This search looks among 17 crystals that contain sulfur for a Young's modulus of 272.78 GPa within 5.00 GPa. Candidates are taken one by one, and each is calculated with PET-OMat-S in UPET 0.3.1.

For each candidate, the volume per atom is available from earlier calculations:

<table>
<tr><th>candidate</th><th>volume per atom (Å³)</th></tr>
<tr><td>CdAgAsS3 (Cc)</td><td>23.63</td></tr>
<tr><td>Zn7Hg2Te6S3 (Cm)</td><td>27.81</td></tr>
<tr><td>Cd5HgTe5S (Cm)</td><td>34.57</td></tr>
<tr><td>ZnCuS2 (P-4m2)</td><td>18.92</td></tr>
<tr><td>Al2CdS4 (spinel)</td><td>19.91</td></tr>
<tr><td>Hg4TeSeS2 (Amm2)</td><td>30.35</td></tr>
<tr><td>Mn2TeS (R-3m)</td><td>19.09</td></tr>
<tr><td>Cd2Hg2SeS3 (P3m1)</td><td>27.50</td></tr>
<tr><td>MgPb2SeS2 (P-3m1)</td><td>24.73</td></tr>
<tr><td>Ta3Nb3Co2S12 (P321)</td><td>16.99</td></tr>
<tr><td>MgS (wurtzite)</td><td>23.08</td></tr>
<tr><td>WSO6 (P4/mmm)</td><td>12.58</td></tr>
<tr><td>Hg2TeS (P-4m2)</td><td>31.77</td></tr>
<tr><td>Ta4FeS8 (F-43m)</td><td>19.38</td></tr>
<tr><td>Zn4TeSe2S (Ama2)</td><td>24.14</td></tr>
<tr><td>BeHgS2 (P3m1)</td><td>20.02</td></tr>
<tr><td>Cu6TeS5 (P3m1)</td><td>18.71</td></tr>
</table>

Earlier results for crystals that contain sulfur show that those with a larger volume per atom mostly have a lower Young's modulus, and we use this to guide the choice.

MgS is the first candidate. Its result is 48.03 GPa. This is too low, so we move to a crystal with a smaller volume per atom: WSO6, with 12.58 Å³. It gives 272.28 GPa. That is within the tolerance, so the search ends with this crystal.